Calculations with CHGNet 0.3.0+D3(BJ) in the chgnet package locate the pressure that brings the mean nearest-neighbour distance of Sr2TiSnO6 (P4/mmm) to 2.1246 Å, within 0.0030 Å. The runs are restricted to 0, 4, 8 and 16 GPa.

The first run, at 0 GPa, gives 2.1402 Å. With the current value too high, the search moves to 4 GPa, because pressure usually brings the atoms closer together. This setting gives 2.1234 Å. The target of 2.1246 Å is thus met within the tolerance. Interpolation between the runs places the exact value of 2.1246 Å at about 3.71 GPa.